We looked for the pressure at which the mean nearest-neighbour distance of CaZn2P2 (P-3m1) comes to 2.37 Å, give or take 0.01 Å. All runs were done with PBEsol in GPAW. Keep in mind that results exist only at 0, 5, 10 and 20 GPa.

A first calculation at 10 GPa comes out at 2.43 Å. The value so far is too high. Since pressure usually brings the atoms closer together, the next setting to try is 20 GPa, which gives 2.37 Å. This is close enough to the target of 2.37 Å, and the search ends after two runs.